Which of 9 crystals that contain thallium has a density of 5.371 g/cm³, within 0.200 g/cm³? The density is calculated with PET-OMat-S in UPET, one candidate at a time.

For each candidate, the mean atomic mass is available in advance, as shown here.

```
candidate    structure  mean atomic mass (u)
Cs2TlNiF6        Fm-3m                    64
InTlTe2         I4/mcm                   144
Y3ZnTlAsP3         R3m                    78
PrTl3       Cu3Au type                   189
In2TlP3          I-4m2                    88
RbTl6Au4         P-6m2                   191
AlTl3            P-6m2                   160
InTlSeS         P4/mmm                   108
MgTl2C2          P-3m1                    91
```

In crystals that contain thallium, as earlier calculations show, a higher mean atomic mass mostly coincides with a higher density. The search takes this tendency as its guide. The first candidate is RbTl6Au4, whose density comes out as 11.343 g/cm³. Too high, then. Moving to a lower mean atomic mass leads to Y3ZnTlAsP3 (78 u), for which the calculation returns 4.191 g/cm³. The target should lie near a mean atomic mass of 97 u, by a straight line through the last two results. MgTl2C2 has 91 u, the nearest value left. The calculation gives 8.773 g/cm³. Linear estimation gives a mean atomic mass of about 81 u for the target. Among the candidates left, In2TlP3 lies nearest at 88 u, and its result is 5.375 g/cm³. This crystal fulfils the requirement, and no further candidates need to be examined.